Worked exercise: from a list of 12 crystals that contain indium, identify one with a bulk modulus of 165.08 GPa, give or take 7.00 GPa. The calculations use r2SCAN+D3(BJ) in the unnamed code and are done one by one.

We begin with the mean nearest-neighbour distance of each candidate, known from previous calculations and set out below.

<table>
<tr><th>candidate</th><th>structure</th><th>mean nearest-neighbour distance (Å)</th></tr>
<tr><td>Sc3Ga2InN6</td><td>R3</td><td>2.0083</td></tr>
<tr><td>YInO3</td><td>R32</td><td>2.1761</td></tr>
<tr><td>Sc2AlInN4</td><td>Cm</td><td>2.1517</td></tr>
<tr><td>GaInN2</td><td>R-3m</td><td>2.1825</td></tr>
<tr><td>AlInSbAs</td><td>P3m1</td><td>2.5515</td></tr>
<tr><td>GaInSb2</td><td>R3m</td><td>2.6906</td></tr>
<tr><td>In2AsP</td><td>R3m</td><td>2.5744</td></tr>
<tr><td>GaInSb2</td><td>P-4m2</td><td>2.7029</td></tr>
<tr><td>ScGaIn2O6</td><td>R3</td><td>2.0248</td></tr>
<tr><td>Al3In3SbAs3P2</td><td>P31m</td><td>2.4857</td></tr>
<tr><td>ZnGaIn3CdO8</td><td>R3m</td><td>2.0554</td></tr>
<tr><td>AlInAsP</td><td>P3m1</td><td>2.4671</td></tr>
</table>

For crystals that contain indium, earlier results indicate that the bulk modulus is mostly lower where the mean nearest-neighbour distance is larger. We let this steer the search.

We begin with In2AsP, and its bulk modulus is found to be 65.10 GPa. That is too low, so we turn to a crystal with a smaller mean nearest-neighbour distance: YInO3, whose mean nearest-neighbour distance is 2.1761 Å. It gives 164.01 GPa. This is the crystal that meets the target of 165.08 GPa, and we stop after two runs.